**Which of the crystals of space group C2 comes closest to the target maximum zone-centre phonon frequency without LO shift**

The question for this part of the work was which of 10 crystals of space group C2 reaches a maximum zone-centre phonon frequency without LO shift of 1072 cm⁻¹, within 30 cm⁻¹. We answered it with PBEsol calculations in the unnamed code, one candidate after another.

Earlier calculations have already given the mean nearest-neighbour distance for every candidate, and these values are collected in the following table.

```
candidate     mean nearest-neighbour distance (Å)
Li2ZnSiSe2S2                                2.263
B3BiO6                                      1.450
LuScSi2O7                                   1.726
Be2Cd2Te3Se                                 2.422
SnC2O6                                      1.442
HfTiGa2As2                                  2.667
In5Sn                                       3.287
Si3Ge3N8                                    1.763
Si2GeO6                                     1.638
ZnCu2SiSe2S2                                2.243
```

Among crystals of space group C2, a larger mean nearest-neighbour distance has generally gone together with a lower maximum zone-centre phonon frequency without LO shift in earlier results, so the search was steered accordingly.

For SnC2O6, the first candidate, the maximum zone-centre phonon frequency without LO shift turned out to be 1125 cm⁻¹. The result was too high. We therefore chose a candidate with a larger mean nearest-neighbour distance, Si2GeO6 with 1.638 Å, and obtained 1091 cm⁻¹. This is the crystal that was sought, so the search ended here after two runs.